This part looks for the thickness of a film with (001) faces that gives YN (rock salt) a minimum direct gap of 1.350 eV, within 0.008 eV. All runs use HSE06@PBE in GPAW 26.7.0. All calculations start from structures relaxed with r2SCAN. We can only run the calculation at 7.3, 9.7, 12.1 and 14.6 Å.

The starting point is 14.6 Å, with a result of 1.327 eV. A first run at the outermost setting gave a value that was too low. The only way to go from there is toward the other end, so we tried 9.7 Å next and got 1.409 eV. With the target between the values at 9.7 Å and 14.6 Å, a run at 12.1 Å, which sits between them, is the obvious next step. It gives 1.356 eV. That is within the tolerance, so the search stops here.